We search 10 elemental crystals for one with an elastic constant C11 of 141 GPa within 10 GPa, calculating elastic constant C11 with rev-vdW-DF2 in VASP for one candidate at a time.

Previously calculated volumes per atom for all candidates are as follows.

```
candidate  structure  volume per atom (Å³)
Ag               fcc                  17.2
As              R-3m                  21.9
Be               hcp                   7.9
Sn           diamond                  36.1
W                bcc                  15.8
Ti               fcc                  16.9
Ni               fcc                  10.6
Au               fcc                  17.5
Ru               fcc                  13.6
Mn               bcc                  10.6
```

Previous results for elemental crystals establish a tendency for the elastic constant C11 to be lower where the volume per atom is larger. The search makes use of this.

The first candidate, Ag, gives an elastic constant C11 of 127 GPa. The last value lies below the target. Moving to a smaller volume per atom, Ti (16.9 Å³) is calculated, and 139 GPa is obtained. This crystal meets the criterion. The search ends after two runs.